Among 14 films that contain nitrogen, the aim is to find one whose electron affinity equals 3.336 eV to within 0.100 eV. Candidates are calculated one after another with HSE06@PBE in GPAW. All calculations start from structures relaxed beforehand with r2SCAN. The band gap of the candidates, as obtained in earlier calculations, is summarised in the following table.

| candidate | crystal structure | film | band gap (eV) |
|---|---|---|---|
| AlBN2(11-20) | R3m | 7.1 Å | 3.4 |
| B4PN3(010) | Cm | 6.8 Å | 2.4 |
| Hf2N2O(101) | I4/mmm | 3.7 Å | 4.0 |
| AlGa5N6(10-10) | P31m | 14.3 Å | 3.3 |
| CaLiN(010) | Pnma | 7.3 Å | 1.7 |
| Li4HN(001) | I4_1/a | 9.8 Å | 1.9 |
| MgSiN2(11-20) | R-3m | 8.5 Å | 3.7 |
| Ge2SnN4(010) | P2_1/m | 6.4 Å | 1.7 |
| Si2SnN4(010) | P2_1/m | 7.6 Å | 1.1 |
| ZnSiN2(100) | Pna2_1 | 10.5 Å | 3.4 |
| Na3PN2O6(010) | Imm2 | 5.2 Å | 4.4 |
| Sr4MgZnN4(100) | Cmmm | 5.4 Å | 1.2 |
| YN(001) | rock salt | 17.2 Å | 1.3 |
| NaCNO(11-20) | R3m | 3.5 Å | 6.2 |

For films that contain nitrogen, earlier results indicate that the band gap and the electron affinity mostly move in opposite directions: a larger band gap tends to accompany a smaller value of electron affinity. The choice of candidates follows this.

The search starts with NaCNO(11-20), whose electron affinity comes out as 1.408 eV. Because the result is too low, Hf2N2O(101) is calculated next. Its band gap of 4.0 eV is smaller, and it yields 1.951 eV. The result lies below the target. The search therefore moves to B4PN3(010), whose band gap is smaller at 2.4 eV, and obtains 4.024 eV. A linear estimate from the last two results puts the target near a band gap of 2.9 eV. The nearest remaining candidate is AlGa5N6(10-10) (3.3 eV), which yields 3.405 eV. With this result the search for a crystal matching 3.336 eV is complete.